# Matching a required density within crystals that contain phosphorus

Which of 11 crystals that contain phosphorus has a density of 3.4 g/cm³, within 0.1 g/cm³? We calculate the density one candidate at a time with LDA in CP2K.

The following table gives the known mean atomic mass of every candidate.

| candidate | mean atomic mass (u) |
|---|---|
| Al4Sb3P (Cmmm) | 63.0 |
| AlSbPN (P3m1) | 48.4 |
| AlGaPN (I-4m2) | 35.4 |
| Ca3Ag3Bi2P (P-6) | 99.2 |
| Al3GaP4 (P-43m) | 34.3 |
| Ga2AsP (Cm) | 61.3 |
| InBP2 (R3m) | 46.9 |
| Al6AsP5 (P-4m2) | 32.6 |
| AlGa2As2P (Imm2) | 57.9 |
| GaB3Sb2AsP (Pm) | 56.4 |
| BiPO4 (Cmcm) | 50.7 |

For crystals that contain phosphorus, a higher density has mostly been found together with a higher mean atomic mass, and the selection relies on this.

For Ga2AsP, the first candidate, the density comes out as 4.9 g/cm³. Too high: the next candidate needs a lower mean atomic mass. AlGaPN, at 35.4 u, yields 4.7 g/cm³. To lower the result, the search moves to a lower mean atomic mass with Al6AsP5 (32.6 u), which gives 2.7 g/cm³. The value is too low. Next comes Al3GaP4, with a higher mean atomic mass of 34.3 u, giving 2.9 g/cm³. Within the candidate set, the search yields no hit. The expected mean atomic mass of the wanted crystal, inferred from the results and the guiding rule, lies between 34.3 u and 35.4 u. No untried candidate falls in this range. The closest computed value is 2.9 g/cm³, for Al3GaP4.